We search 11 crystals of space group P4_122 for a volume per atom of 11.1 Å³, within 0.4 Å³. One candidate is calculated at a time, with PBE+U in VASP. Each candidate's mean atomic mass is already known. It is listed below.

| candidate | mean atomic mass (u) |
|---|---|
| Tl2FeF4 | 77.2 |
| LiVZnO4 | 26.8 |
| LiNiAgF4 | 35.6 |
| TaCrCuO4 | 51.5 |
| TiMnZnO4 | 33.2 |
| MgNbCoO4 | 34.3 |
| MnTl2F4 | 77.1 |
| MgHfNiO4 | 46.5 |
| MnCu2F4 | 36.9 |
| Ni2SeO4 | 37.2 |
| NbNiCuO4 | 39.9 |

The search relies on a rule for crystals of space group P4_122. From earlier results, those with a higher mean atomic mass mostly show a larger volume per atom.

The search begins with LiNiAgF4, which gives 13.2 Å³. The result is above the target. Next is LiVZnO4, whose mean atomic mass is lower, at 26.8 u. It gives 10.5 Å³. By a straight line through the last two points, the target lies at a mean atomic mass near 28.8 u. We pick TiMnZnO4, with 33.2 u. It gives 11.6 Å³. The search ends without a match. Based on the results so far and the search rule, the wanted crystal should have a mean atomic mass between 26.8 u and 33.2 u. No untried candidate has a mean atomic mass in that range. The closest result was for TiMnZnO4, with 11.6 Å³.